Here is the search for a substitution energy of 9.718 eV, within 0.500 eV, among 10 silicon-doped crystals that contain oxygen. The substitution energy was calculated for one candidate at a time, with r2SCAN in the unnamed plane-wave code. The table below gives the change in volume per atom for each candidate, taken from earlier calculations.

| candidate | crystal structure | defect | change in volume (%) |
|---|---|---|---|
| La2MgGeO6 | R-3 | Si-doped, cell of 40 atoms | -1.409 |
| BaTiO3 | P4mm | Si-doped, cell of 30 atoms | 10.404 |
| RuO2 | P4_2/mnm | Si-doped, cell of 24 atoms | 5.079 |
| Y2CN2O2 | P6_3/mmc | Si-doped, cell of 42 atoms | 1.792 |
| Cu2GeO4 | I4_1/amd | Si-doped, cell of 28 atoms | -1.000 |
| Na7Al3O8 | P-1 | Si-doped, cell of 36 atoms | 1.447 |
| Mg2GeO4 | spinel | Si-doped, cell of 56 atoms | -0.830 |
| SrTiO3 | I4/mcm | Si-doped, cell of 40 atoms | 5.559 |
| HfSn3O8 | C222 | Si-doped, cell of 48 atoms | -2.466 |
| NaNO3 | R-3c | Si-doped, cell of 30 atoms | 3.191 |

I chose candidates with one trend in mind: in earlier results for silicon-doped crystals that contain oxygen, those with a larger change in volume per atom tend to have a higher substitution energy. The first candidate was Si-doped Mg2GeO4, with a substitution energy of -3.158 eV. The value falls short, which calls for a larger change in volume per atom. Si-doped BaTiO3, with 10.404 %, gave 9.945 eV. This crystal fits the target, so no further candidates needed checking.